### A search over biaxial strain in the (0001) plane for a chosen volume per atom of ScZnGaO4 (R3m)

Calculations with rVV10 in VASP 6.6.1 were used to determine at which biaxial strain in the (0001) plane the volume per atom of ScZnGaO4 (R3m) came to 11.91 Å³, within 0.01 Å³. Only the settings -0.75, 0, +0.75 and +1.5 % were available for the runs.

The first value obtained, at 0 %, was 11.80 Å³.

The value so far was too low. Since stretching a crystal usually gives it more volume, the next run used +0.75 %, which gave 11.90 Å³. With 11.90 Å³ at +0.75 %, the target was met, after two runs.